We want to find, among 11 crystals that contain gold, a crystal whose maximum zone-centre phonon frequency without LO shift is 311 cm⁻¹, allowing 10 cm⁻¹. The maximum zone-centre phonon frequency without LO shift is calculated for one candidate after another with MACE-MPA-0 in MACE 0.3.16. The table below gives the mean nearest-neighbour distance of the candidates, as found in earlier calculations.

```
candidate     structure  mean nearest-neighbour distance (Å)
InAuSb2           P-4m2                               2.7290
Au4SiPbSb4         Amm2                               2.6693
Li7AuO4            R-3m                               1.8523
FeNi4Au2           R-3m                               2.5558
InAu             P4/mmm                               3.0417
Al3In3Co2Au2         Pm                               2.5511
Mg2CuAuSi2         F222                               2.6319
GdAuSb2          P4/nmm                               3.0364
LiAuO              Fddd                               2.0514
NiCu3Au2Sn2          Pm                               2.6877
In2AuSb3          P-3m1                               2.9308
```

Among crystals that contain gold, a larger mean nearest-neighbour distance has mostly gone with a lower maximum zone-centre phonon frequency without LO shift in earlier results. We use this to decide which candidate to try.

We start with InAu, which gives 83 cm⁻¹. Too low. The next candidate, Mg2CuAuSi2, has a smaller mean nearest-neighbour distance of 2.6319 Å and gives 310 cm⁻¹. So this is the crystal in question, and no further candidates need to be checked.